**Searching among crystals that contain aluminium for a chosen effective hole mass**

Among 16 crystals that contain aluminium, the task is to identify a crystal whose effective hole mass equals 0.738 mₑ within 0.040 mₑ. Each candidate in turn is calculated with TASK in GPAW. Structural relaxation had been carried out with PBEsol before the properties were calculated.

Earlier calculations provide the minimum direct gap of each candidate, and the table below summarises them.

```
candidate	structure	minimum direct gap (eV)
AlGaO3	R3m	4.7
AlAs	zinc blende	3.7
AlInP2	P3m1	2.7
Al5GaN6	P3m1	4.9
AlP	zinc blende	4.8
AlN	wurtzite	5.8
Al2GaAs3	I-4m2	2.4
BaAlGeH	P3m1	1.8
AlGa2N3	Cc	3.8
Sc2AlN3	I4/mmm	1.2
AlGa2N3	I-4m2	3.7
AlGaInP3	P3m1	2.2
Al2SbAs	P3m1	1.6
InAlSb2	P3m1	1.3
GaAl3N4	Pm	5.0
AlGa3O6	Cm	4.5
```

Earlier results for crystals that contain aluminium indicate that a larger minimum direct gap mostly goes together with a larger effective hole mass. The choice of candidates was based on this.

As a starting point, InAlSb2 is calculated, giving an effective hole mass of 0.192 mₑ. Since the result lies below the target, the next candidate should have a larger minimum direct gap. This is AlInP2, with 2.7 eV, and its calculation gives 0.383 mₑ. A straight line through the last two results puts the target at a minimum direct gap of about 5.3 eV. Of the remaining candidates, GaAl3N4 comes nearest, with 5.0 eV, and it gives 0.701 mₑ. This value meets the target within the tolerance, so this crystal is the one being looked for.